# Required biaxial strain in the (001) plane for a target volume per atom in ZrHf4N5 (I4/mmm)

The volume per atom of ZrHf4N5 (I4/mmm) depends on the biaxial strain in the (001) plane. Target: 11.111 Å³, tolerance 0.040 Å³. Each run is a PBEsol calculation in CP2K. We can run at -2, -1, 0, +1 and +2 % and at no other setting.

The first run is at -1 %. It gives 11.270 Å³.

Current result: too high. From physics, stretching a crystal usually gives it more volume. So the search moves to -2 %. Result: 11.086 Å³.

That meets the target of 11.111 Å³ within the tolerance. No further runs are needed.

By interpolation, the setting for exactly 11.111 Å³ is about -1.86 %.